# Locating a crystal of required volume per atom among crystals of four elements

The task is to find, among 10 crystals of four elements, one with a volume per atom of 11.3 Å³ ± 0.9 Å³. The candidates are calculated one after another with SevenNet-0 in SevenNet.

For all candidates the mean atomic mass is known in advance:

| candidate | mean atomic mass (u) |
|---|---|
| Mg2Cd3SeS4 (R3m) | 59.3 |
| Cs2GaBSe6 (P2_1) | 82.0 |
| LiMg5O3F5 (R3m) | 19.4 |
| PrYO2F2 (R3m) | 50.0 |
| HfCdSi2O7 (C2) | 41.7 |
| Tl2CdSnTe4 (I-42m) | 143.8 |
| CoNi3Si2Ge2 (Pm) | 54.6 |
| Ba2ZrHfS6 (P4/mmm) | 73.7 |
| ScAl2RuO6 (R3) | 29.6 |
| TiAl8CoCu2 (P422) | 37.5 |

For crystals of four elements, earlier results indicate that a higher mean atomic mass mostly goes with a larger volume per atom. The search uses this relation.

First, Mg2Cd3SeS4 is calculated, with a volume per atom of 25.7 Å³. The last value is too high. Choosing a lower mean atomic mass leads to LiMg5O3F5, with a mean atomic mass of 19.4 u, which gives 11.3 Å³. With a result this close to 11.3 Å³, this crystal is the one looked for, and the search is complete.